I searched 11 films that contain tin for a surface energy of 0.299 J/m², allowing 0.040 J/m² either way, calculating one candidate at a time with PBEsol in GPAW.

Earlier calculations give the mean nearest-neighbour distance for all candidates. I list them below.

| candidate | crystal structure | film | mean nearest-neighbour distance (Å) |
|---|---|---|---|
| SrSnP(100) | P4/nmm | 10.8 Å | 2.632 |
| MnRh2Sn(110) | Heusler | 4.4 Å | 2.596 |
| SnPb5Se6(010) | C2/m | 12.9 Å | 2.851 |
| Ni2CuSn(100) | Ama2 | 4.2 Å | 2.485 |
| GeSnTe2(11-20) | C2/m | 4.3 Å | 2.803 |
| K2Sn2TeC(11-20) | P3m1 | 5.7 Å | 2.631 |
| Si4Ge2SnC3(11-20) | P3m1 | 5.2 Å | 1.980 |
| ZnSnSb2(110) | I-42d | 6.7 Å | 2.667 |
| SnGeSiC(11-20) | R3m | 7.4 Å | 2.052 |
| GeSnTeSe(11-20) | R3m | 8.3 Å | 2.679 |
| SnSe2(110) | I-42d | 8.2 Å | 2.476 |

Earlier results show that, among films that contain tin, a larger mean nearest-neighbour distance mostly goes with a lower surface energy. This guided which candidate I tried next.

I calculated Ni2CuSn(100) first. The result was 1.373 J/m².

Too high. I picked GeSnTe2(11-20) next, with a larger mean nearest-neighbour distance of 2.803 Å, and obtained 0.269 J/m².

Since this result is within the tolerance, I stopped here. This is the crystal the search was for.